Data for KNaCl2 (P-3m1): volume per atom against biaxial strain in the (0001) plane

For KNaCl2 (P-3m1), the biaxial strain in the (0001) plane is to be found at which the volume per atom equals 26.9 Å³ to within 0.1 Å³. The question is answered by calculations with rev-vdW-DF2, using CP2K. No settings other than -0.75, 0, +0.75 and +1.5 % were considered in the calculations.

At -0.75 %, the first run yields 26.0 Å³. The next run used 0 %, which gave 26.3 Å³. This setting was chosen on the side indicated by physics, since stretching a crystal usually gives it more volume and the preceding value was too low. The target is estimated at about +1.50 % by a straight line through the two latest runs. The nearest setting that can be used is +1.5 %, and it gives 26.9 Å³. The target 26.9 Å³ is thereby reached within the tolerance, and no further runs were made.